### Choice of number of layers for a required electron affinity in HfSe2 (CdI2 type)

We need the number of layers that brings the electron affinity of HfSe2 (CdI2 type) to 4.96 eV, within 0.01 eV. Runs are made with PBE+D3(BJ) in GPAW. We can run at 1, 2, 3 and 5 layers and at no other setting.

Start at 3 layers. Result: 5.07 eV. That is too high. One run does not show which way to go, so a second run is made at 1 layer. It gives 4.96 eV. The result is close enough to 4.96 eV. The search ends here, after two runs.